### Locating the biaxial strain in the (001) plane that yields a desired band gap for LaSO (Cmce)

This section locates the biaxial strain in the (001) plane at which the calculated band gap of LaSO (Cmce) equals 1.725 eV, within 0.004 eV. All runs use vdW-DF2 in SIESTA 5.4.2. The structures used here were obtained from an earlier relaxation with r2SCAN. No setting other than -2.25, -1.5, -0.75 and 0 % can be sampled.

We start at 0 % and obtain 1.697 eV.

The first run used a setting at one end of the available range and gave a value below the target, so only settings on one side remain. The next run, at −0.75 %, gives 1.723 eV.

The search is complete after two runs, since this value matches the target within the tolerance.